Using PBEsol in SIESTA 5.4.2, we search for the biaxial strain in the (110) plane that brings the maximum zone-centre phonon frequency without LO shift of LiInO (P4/mmm) to 381.37 cm⁻¹, accepting any result within 1.00 cm⁻¹. The available settings are 0, +1.5, +3 and +4.5 %, and any answer must come from this list.

Our first calculation was done at 0 %. It gives 377.67 cm⁻¹. The first run already used the setting at the end of the range, and its value came out too low. Only settings on one side remain, so the next run used +3 %, which gave 430.81 cm⁻¹. The target lies between the results at 0 % and +3 %, so the next run is at +1.5 %, between the two. It gives 381.14 cm⁻¹. This lies close enough to the target value of 381.37 cm⁻¹, so no further runs are needed. An interpolation between the runs puts the exact value of 381.37 cm⁻¹ at about +1.51 %.